# Search among tin-doped crystals by substitution energy

Among 8 tin-doped crystals, a crystal with a substitution energy of 1.1 eV within 0.1 eV is sought. The substitution energy is calculated for one candidate at a time, with HSE06 in VASP 6.6.1. Values of change in volume per atom from earlier calculations are available for all candidates. They are given below.

| candidate | crystal structure | defect | change in volume (%) |
|---|---|---|---|
| GeTe | R3m | Sn-doped, cell of 54 atoms | 0.7 |
| SiC | R3m | Sn-doped, cell of 40 atoms | 2.4 |
| SiS2 | I-42d | Sn-doped, cell of 48 atoms | 1.8 |
| B | R-3m | Sn-doped, cell of 48 atoms | 5.2 |
| ZnS | P6_3mc | Sn-doped, cell of 32 atoms | 3.5 |
| MgSe | zinc blende | Sn-doped, cell of 54 atoms | 1.5 |
| BaSi2 | P4_332 | Sn-doped, cell of 48 atoms | 1.3 |
| AlCdAsSe | R3m | Sn-doped, cell of 28 atoms | 2.9 |

The choice is guided by earlier results for tin-doped crystals, in which a larger change in volume per atom mostly came with a higher substitution energy. Calculation of the first candidate, Sn-doped BaSi2, yields 0.1 eV. With the result too low, Sn-doped SiS2 is calculated next, as its change in volume per atom of 1.8 % is larger. The value obtained is 1.1 eV. The target of 1.1 eV is met, so this is the crystal that was looked for.